**A screen of single layers that contain chlorine by ionisation energy**

Here the question is which of 9 single layers that contain chlorine gives an ionisation energy of 6.2 eV. A deviation of 0.1 eV is allowed. The ionisation energy is calculated candidate by candidate, using LDA in VASP.

For each candidate, the band gap has already been calculated. The values are collected below.

| candidate | band gap (eV) |
|---|---|
| Cd2Br3Cl | 3.311 |
| MgCl2 | 6.046 |
| HgCl2 | 2.415 |
| Cd2I3Cl | 2.095 |
| NiCl2 | 0.563 |
| CdCl2 | 3.940 |
| CrClO | 0.427 |
| CrCl3 | 1.409 |
| Cd2I2BrCl | 2.332 |

Among single layers that contain chlorine, a larger band gap mostly goes with a higher ionisation energy. Earlier results show this. We use it to pick the next candidate.

Start with Cd2I3Cl. The calculation gives 6.4 eV. This lies above the target. A smaller band gap should help. CrCl3 is taken next, with a band gap of 1.409 eV. The result is 6.4 eV. The result is above the target. A crystal with a smaller band gap is needed. NiCl2 has a band gap of 0.563 eV, and it gives 6.2 eV. This crystal meets the target of 6.2 eV. The search is complete.